## Searching crystals of space group P3m1 that contain sulfur for one with the wanted band gap

Here is the search for a band gap of 2.383 eV, within 0.100 eV, among 14 crystals of space group P3m1 that contain sulfur. The band gap was calculated for one candidate at a time, with HSE06 in VASP. For the geometries, I used structures that had been relaxed with r2SCAN beforehand. The mean atomic mass of every candidate is already known and is listed below.

| candidate | mean atomic mass (u) |
|---|---|
| Hg3Se2S | 131.96 |
| Mg3Zn3Te5S | 78.26 |
| Mg2ZnCdS4 | 44.33 |
| Cd3Te2S | 104.08 |
| Hg4Se3S | 133.92 |
| Zn3HgTe2S2 | 89.51 |
| Zn2SeS | 60.45 |
| MgCd2Se2S | 73.19 |
| ZnCdHgS3 | 79.09 |
| CdHgSeS | 106.01 |
| ZnCd2S3 | 64.40 |
| Cd6SeS5 | 76.14 |
| ZrHfSnS6 | 64.53 |
| Zn2Pb2SeS3 | 90.04 |

Past results for crystals of space group P3m1 that contain sulfur show the mean atomic mass and band gap moving in opposite directions for the most part, with a higher mean atomic mass generally meaning a smaller band gap. That shaped the order of the search.

1. I started with Zn2SeS, which came out at 2.646 eV.
2. Since the result is above the target, I picked ZrHfSnS6, whose mean atomic mass is higher, at 64.53 u. It came out at 0.000 eV.
3. Too low, so I moved to a crystal with a lower mean atomic mass, namely ZnCd2S3 (64.40 u), which gave 2.316 eV.

This crystal fits the target, so no further candidates needed checking.